Finding the biaxial strain in the (0001) plane that gives GaAlP2 (R3m) a chosen volume per atom

Calculations with PBEsol in VASP 6.6.1 are used to find the biaxial strain in the (0001) plane at which the volume per atom of GaAlP2 (R3m) comes to 19.9 Å³, within 0.1 Å³. Runs are possible at -3.6, -2.4, -1.2 and 0 %, and not at any setting in between.

At 0 %, the first run yields 20.3 Å³.

It is known that stretching a crystal usually gives it more volume. As the value obtained so far is too high, the search moves to -2.4 %, and the result there is 19.6 Å³.

A linear estimate from the last two results places the target near -1.4 %, so the next run is at -1.2 %, the closest setting. It gives 19.9 Å³.

Since this falls within the tolerance, the search is complete after three runs.